Search over biaxial strain in the (0001) plane for GaN (wurtzite), target band gap 1.376 eV within 0.020 eV, using PBE in CP2K. Choice of setting is restricted to 0, +1, +2 and +3 %.

Start at +3 %, giving 1.241 eV. Value too low at the extreme setting of the first run. That leaves settings on one side only. Next: +1 %, giving 1.513 eV. By a linear estimate the target lies at about +2.0 %. Next run at +2 %, the nearest setting: 1.376 eV. The target of 1.376 eV is met within tolerance, so the search stops here.